Finding the biaxial strain in the (11-20) plane for a set density in MoTe2 (P6_3/mmc)

The task is to find the biaxial strain in the (11-20) plane that brings the density of MoTe2 (P6_3/mmc) to 7.945 g/cm³, within 0.010 g/cm³. Each run uses LDA in CP2K. Runs are possible at -0.75, 0, +0.75 and +1.5 % only.

Starting at 0 %, the calculation gives 7.845 g/cm³. So far the result is too low, and stretching a crystal usually lowers its density. The next run therefore uses −0.75 % and yields 7.941 g/cm³. The value falls within the tolerance of the target, which ends the search.